**Looking for the biaxial strain in the (001) plane that gives ScAlGaN3 (Imm2) the wanted volume per atom**

We want the volume per atom of ScAlGaN3 (Imm2) at 9.999 Å³, within 0.020 Å³, and need the biaxial strain in the (001) plane that gets us there. Method: PBE, program: VASP. The available settings are limited to -1, 0, +1 and +2 %, and the answer must be sought among these.

At +1 % the first run comes out at 10.162 Å³.

The value so far is too high. Since stretching a crystal usually gives it more volume, the next run uses 0 %, which gives 10.002 Å³. This falls within the tolerance of the target, and the search ends after two runs.